At what pressure does the width of the top valence band of GaAs (zinc blende) come to 4.31 eV, within 0.05 eV? Calculations with r2SCAN in the unnamed plane-wave code provide the answer. Only a fixed set of settings could be run, namely -2, -1, 0, 0.9, 1.8, 2.1, 4.2, 4.5, 9, 15, 18, 22.5, 30, 45 and 60 GPa.

A first run at 0 GPa resulted in 3.40 eV. The result lay below the target, and with only one run the direction was unclear. A run at 0.9 GPa gave 3.46 eV. A linear estimate from the last two results puts the target near 13.65 GPa. I used the closest available setting, 15 GPa, which gave 4.18 eV. From a straight line through the previous two runs, I estimated about 17.55 GPa. The nearest setting available was 18 GPa, where the value came out as 4.30 eV. With this value inside the tolerance, I ended the search, having made four runs.